It is asked at which share of Zn replaced by Mg the volume per atom of Zn3Cd3Se2S4 (P3m1) reaches 23.035 Å³, within 0.090 Å³. The question is answered by calculations with PBEsol in VASP 6.6.1. The settings open to calculation are restricted to 0, 33.3, 66.7 and 100 %.

The first run, at 33.3 %, gives 23.682 Å³. The result lies above the target, and one run does not indicate the direction of change. A second run is therefore made at 100 %, giving 24.854 Å³. The change was in the wrong sense, and the setting is therefore moved to the other side, to 0 %, where 23.076 Å³ is obtained. This is within the tolerance, and the search ends.